# Finding the strain along [010] under uniaxial stress that gives YSc2N3 (C2/m) the wanted transverse strain

I need the strain along [010] under uniaxial stress at which YSc2N3 (C2/m) has a transverse strain of -0.299 %, with a tolerance of 0.030 %. To find it I ran PET-OMat-S calculations in UPET 0.3.1 at several settings. The settings open to me are -1.5, -0.75, +0.75 and +1.5 %. Nothing in between can be run.

The first run, at +0.75 %, gives -0.143 %.
The value so far is too high. Since a crystal that is stretched in one direction usually shrinks across it, I moved to +1.5 %, which gave -0.284 %.
This value is acceptable, and I stopped the search.